**Choosing thickness of a film with (10-10) faces to set the minimum direct gap of AlN (wurtzite)**

I search for the thickness of a film with (10-10) faces that brings the minimum direct gap of AlN (wurtzite) to 3.35 eV ± 0.01 eV, calculating with r2SCAN in VASP 6.6.1. Available settings: 8.1, 10.8, 13.6 and 16.3 Å. Calculations at other settings are not possible.

My first run is at 16.3 Å. It gives 3.39 eV. My first run used the setting at one end of the range, and its result came out too high. That leaves only settings on one side, so I ran 13.6 Å next, which gives 3.35 eV. It matches the target of 3.35 eV within the tolerance. Search complete.